The question is which pressure brings the volume per atom of AgInTe2 (P-4m2) to 33.5 Å³, with a tolerance of 0.1 Å³. It is answered with PBE calculations in GPAW. No runs can be made at settings other than 0, 0.5, 1 and 1.5 GPa.

The first run, at 0 GPa, gives 34.7 Å³. So far the result is too high. It is known that pressure lowers the volume per atom. This points to 1 GPa as the next setting, and it gives 33.9 Å³. A linear estimate based on the last two runs gives roughly 1.50 GPa. The next run uses 1.5 GPa, nearest to that, and yields 33.5 Å³. This run is within the tolerance. No further settings are tried.